**Determination of the share of Zn replaced by Mg at which Zn4CdTe5 (Cm) attains a target lattice parameter a**

Target: a lattice parameter a of 7.6764 Å (tolerance 0.0200 Å) for Zn4CdTe5 (Cm), adjusted through the share of Zn replaced by Mg. Method: PET-OMat-S, UPET 0.3.1. The computed settings are restricted to 0, 37.5, 50, 75 and 100 %.

Starting at 37.5 %, the calculation gives 7.8206 Å. The value is too high. To determine the direction of change, a second run at 75 % was made, which gives 7.9366 Å.

The value departed further from the target. The next run was therefore made at 0 %, on the other side, and yields 7.6754 Å. This is within the tolerance, and the search ends after three runs. Exactly 7.6764 Å is expected at about 0.3 %, as interpolated between the runs.